Using the pressure to bring the lattice parameter a of HfNiSi2 (Pmm2) to a chosen value

What we set out to find was the pressure that brought the lattice parameter a of HfNiSi2 (Pmm2) to 3.6604 Å within 0.0030 Å, using PET-MAD-S 1.6 calculations in UPET. Only the settings 0, 5, 10 and 20 GPa are admissible for the calculations.

The first run, at 20 GPa, gave 3.6224 Å. Since pressure usually shortens the lattice parameters, and our value was too low, we went to 5 GPa next. It came out at 3.6606 Å. That was within the tolerance, so we stopped there.